### Screening crystals of two elements for a target density

This study searches among 10 crystals of two elements for one with a density of 8.9 g/cm³, to within 0.3 g/cm³, calculating candidates one by one with PBE+D2 in VASP. Each candidate's mean atomic mass, which is already available, is given in the table below.

| candidate | mean atomic mass (u) |
|---|---|
| HoSe (rock salt) | 121.95 |
| MgS (rock salt) | 28.18 |
| CaIn (CsCl type) | 77.45 |
| CoO (zinc blende) | 37.47 |
| LuSe (rock salt) | 126.97 |
| CoO (WC type) | 37.47 |
| MoS2 (R-3m) | 53.36 |
| GaAs (Amm2) | 72.32 |
| TmS (rock salt) | 100.50 |
| AlCl (rock salt) | 31.22 |

In earlier results for crystals of two elements, candidates with a higher mean atomic mass have mostly had a higher density. This is used here to narrow the choice.

1. For AlCl, the first candidate, the result is 1.9 g/cm³.
2. The value is below the target. The next candidate therefore has a higher mean atomic mass: HoSe, at 121.95 u, gives 9.6 g/cm³.
3. To bring the value down toward the target, we move to a lower mean atomic mass with TmS, whose mean atomic mass is 100.50 u. Its result is 8.9 g/cm³.

The result falls within the tolerance, so this crystal is the one sought, found after three runs.